Among 14 films with (010) faces, which one has an ionisation energy of 4.240 eV? The tolerance is 0.080 eV. Candidates are calculated one after another with PBEsol in VASP 6.6.1.

Earlier calculations give the mean nearest-neighbour distance for every candidate. The following table lists them.

```json
[
  {"candidate": "Pb4Te2SeS(010)", "crystal structure": "C2/m", "film": "4.4 Å", "mean nearest-neighbour distance (Å)": 2.825},
  {"candidate": "Rb4PdPtC4(010)", "crystal structure": "C2/m", "film": "10.7 Å", "mean nearest-neighbour distance (Å)": 2.076},
  {"candidate": "Ag2SO4(010)", "crystal structure": "Fddd", "film": "8.5 Å", "mean nearest-neighbour distance (Å)": 1.715},
  {"candidate": "GaIn2As3(010)", "crystal structure": "Cc", "film": "12.6 Å", "mean nearest-neighbour distance (Å)": 2.505},
  {"candidate": "BiSb3Te6(010)", "crystal structure": "Cm", "film": "4.3 Å", "mean nearest-neighbour distance (Å)": 2.813},
  {"candidate": "MgZnO2(010)", "crystal structure": "–", "film": "11 Å, Mg at the surface", "mean nearest-neighbour distance (Å)": 1.931},
  {"candidate": "Sn2PbO3(010)", "crystal structure": "P2_1/m", "film": "7.9 Å", "mean nearest-neighbour distance (Å)": 2.162},
  {"candidate": "PbSnS2(010)", "crystal structure": "Amm2", "film": "4.1 Å", "mean nearest-neighbour distance (Å)": 2.614},
  {"candidate": "Sn2Pb3Te3Se2(010)", "crystal structure": "Imm2", "film": "9.4 Å", "mean nearest-neighbour distance (Å)": 2.990},
  {"candidate": "Zn2CdO3(010)", "crystal structure": "Imm2", "film": "10.0 Å", "mean nearest-neighbour distance (Å)": 1.962},
  {"candidate": "Al2GaInS6(010)", "crystal structure": "Cm", "film": "5.5 Å", "mean nearest-neighbour distance (Å)": 2.252},
  {"candidate": "Ga3In2As5(010)", "crystal structure": "Cm", "film": "6.2 Å", "mean nearest-neighbour distance (Å)": 2.485},
  {"candidate": "AlGa5P6(010)", "crystal structure": "Cm", "film": "17.3 Å", "mean nearest-neighbour distance (Å)": 2.341},
  {"candidate": "ZnCd2SeS2(010)", "crystal structure": "Imm2", "film": "18.2 Å", "mean nearest-neighbour distance (Å)": 2.400}
]
```

Among films with (010) faces, a larger mean nearest-neighbour distance mostly goes with a lower ionisation energy. The search uses this rule to choose the next candidate. Candidate one is Ag2SO4(010). Its calculated ionisation energy is 6.150 eV. This is too high. A crystal with a larger mean nearest-neighbour distance is next: ZnCd2SeS2(010), with 2.400 Å. It gives 5.720 eV. The value is above the target. The next candidate needs a larger mean nearest-neighbour distance. Sn2Pb3Te3Se2(010) has 2.990 Å and gives 4.231 eV. This matches the target of 4.240 eV within the tolerance. It is the crystal that was sought.